Among 15 films that contain aluminium, I wanted one with a band gap of 1.102 eV, to within 0.200 eV. The band gap was calculated with PBEsol in GPAW for one candidate at a time.

From earlier calculations I have the mean nearest-neighbour distance for every candidate:

| candidate | crystal structure | film | mean nearest-neighbour distance (Å) |
|---|---|---|---|
| AlMo3(010) | Immm | 4.4 Å | 2.59 |
| Al2BiAs(11-20) | P3m1 | 6.4 Å | 2.52 |
| AlAg(11-20) | R-3m | 5.8 Å | 2.64 |
| Al3Ru2(110) | I4/mmm | 8.7 Å | 2.52 |
| Al5AsP4(100) | Imm2 | 3.9 Å | 2.31 |
| Al2PN(11-20) | P3m1 | 3.5 Å | 1.92 |
| AlCuAg2(100) | I-4m2 | 3.8 Å | 2.63 |
| Al3As2P(100) | I-4m2 | 7.9 Å | 2.39 |
| Al3Ni2Pt(010) | Cmmm | 12.3 Å | 2.49 |
| YAlO3(11-20) | R-3c | 5.3 Å | 1.92 |
| Al3Cu2(0001) | – | 10 Å, Al at the surface | 2.49 |
| AlGa2SbAs2(100) | Imm2 | 8.3 Å | 2.49 |
| AlIn2AsP2(11-20) | P3m1 | 8.2 Å | 2.46 |
| LiAlS2(11-20) | P3m1 | 9.4 Å | 2.23 |
| Al2SiO5(001) | Cmcm | 9.1 Å | 1.74 |

I chose the next candidate using a trend from earlier results for films that contain aluminium: where the mean nearest-neighbour distance is larger, the band gap is mostly smaller. The first candidate is AlAg(11-20), and its band gap comes out as 0.000 eV. That is too low, so next is a crystal with a smaller mean nearest-neighbour distance: AlIn2AsP2(11-20), with 2.46 Å. It gives 1.205 eV. That is close enough to 1.102 eV, so the search ends with this crystal.